This search seeks the biaxial strain in the (001) plane for which the volume per atom of PbCO3 (Pnma) equals 14.61 Å³ within 0.02 Å³. All runs are MACE-MPA-0 calculations in MACE 0.3.16. Only the settings -1, 0, +1 and +2 % are available for calculation.

Run 1 is at 0 % and gives 14.36 Å³.

The last result was too low. The relevant physical fact is that stretching a crystal usually gives it more volume. Accordingly, +1 % was chosen next. This run gave 14.49 Å³.

The last two runs, joined by a straight line, point to about +1.9 %. The closest available setting, +2 %, gives 14.61 Å³.

The deviation from 14.61 Å³ is within the tolerance. In total, the search took three runs.